# Search among crystals of space group I4_1/amd by volume per atom

Using the unnamed code and r2SCAN, the volume per atom of 12 crystals of space group I4_1/amd is calculated one candidate at a time until a value of 32.5 Å³ within 0.7 Å³ is found.

For every candidate, the mean atomic mass is available in advance, as listed here.

```
candidate	mean atomic mass (u)
Mo2N	69
Cd	112
C	12
ZrN2	40
As	75
Ir	192
Ga	70
Pb	207
ZrSiO4	31
In	115
HfSiO4	45
PbO2	80
```

For crystals of space group I4_1/amd, earlier results indicate that the volume per atom is mostly larger where the mean atomic mass is higher. Candidates are chosen accordingly.

Calculation of the first candidate, In, yields 27.5 Å³. With the result too low, Ir is calculated next, as its mean atomic mass of 192 u is higher. The value obtained is 15.9 Å³. Contrary to the rule of thumb, the value for Ir lies further from the target. The mean atomic mass is therefore not the only factor, and the search goes on. As the last value lies below the target, Pb, with a higher mean atomic mass of 207 u, follows. It yields 32.2 Å³. This crystal is therefore the one sought, and the search ends after three runs.